The question is this. At what share of Ag replaced by Li does the lattice parameter a of AgCl (rock salt) reach 5.40 Å, within 0.02 Å? We answer it with PBEsol calculations in Quantum ESPRESSO 7.5. Only a fixed set of settings is allowed: 0, 25, 50, 75 and 100 %.

The first run is at 75 %. It gives 5.25 Å.

That is too low. A second point is needed to see the trend. At 50 % the value is 5.35 Å.

The value moved towards the target but did not reach it. So we carry on to 25 %. It gives 5.40 Å.

The result falls within the tolerance. No further runs are needed.

The following table gathers the runs just described. The order is that in which they were made.

```json
[
  {"share replaced (%)": 75, "a (Å)": 5.25},
  {"share replaced (%)": 50, "a (Å)": 5.35},
  {"share replaced (%)": 25, "a (Å)": 5.40}
]
```